The task is to identify which of 9 crystals of space group Fd-3m has a shear modulus of 103.4 GPa, within 4.0 GPa. The shear modulus is calculated with PET-MAD-S 1.6 in UPET, one candidate at a time. Values of the formation energy from earlier calculations are listed below for all candidates.

```json
[
  {"candidate": "Al3Te4", "formation energy (eV/atom)": -0.44},
  {"candidate": "ZrHfH4", "formation energy (eV/atom)": -0.56},
  {"candidate": "In3Te4", "formation energy (eV/atom)": -0.40},
  {"candidate": "Pb2SeS", "formation energy (eV/atom)": -0.69},
  {"candidate": "HfS2", "formation energy (eV/atom)": -1.83},
  {"candidate": "Ga3Te4", "formation energy (eV/atom)": -0.24},
  {"candidate": "SnSe2", "formation energy (eV/atom)": -0.42},
  {"candidate": "ZrNbN2", "formation energy (eV/atom)": -1.54},
  {"candidate": "TaNbC2", "formation energy (eV/atom)": -0.72}
]
```

The choice of candidates is guided by earlier results for crystals of space group Fd-3m, in which a higher formation energy mostly accompanies a lower shear modulus.

In3Te4 is calculated first. Its shear modulus is 10.6 GPa.

Since the result is too low, the search moves to a lower formation energy. The candidate ZrNbN2, whose formation energy is -1.54 eV/atom, gives 102.1 GPa.

The target is met by ZrNbN2, whose calculated value is 102.1 GPa.